## Screening single layers by electron affinity

This search asks which of 11 single layers has an electron affinity of 5.1 eV to within 0.1 eV. Candidates are calculated one by one with HSE06+D3(BJ), using VASP 6.6.1. Structure relaxation had been done separately, with PBE+D3(BJ). For each candidate the band gap is already known from earlier calculations:

| candidate | band gap (eV) |
|---|---|
| Bi2S3 | 1.759 |
| InS | 2.838 |
| CdI2 | 3.438 |
| BiSbBr6 | 3.299 |
| Bi2Se2S | 1.554 |
| InSe | 2.498 |
| MgI2 | 4.596 |
| SnSeS | 1.653 |
| InTe | 2.347 |
| GaS | 3.360 |
| SnS2 | 2.434 |

For single layers, earlier results suggest that as the band gap rises, the electron affinity tends to fall. That helps in choosing which candidate to try.

First we calculate InS and obtain 4.1 eV. This is too low, so we go to a crystal with a smaller band gap: Bi2S3, whose band gap is 1.759 eV. It gives 5.1 eV. This crystal meets the target of 5.1 eV, so the search stops after two runs.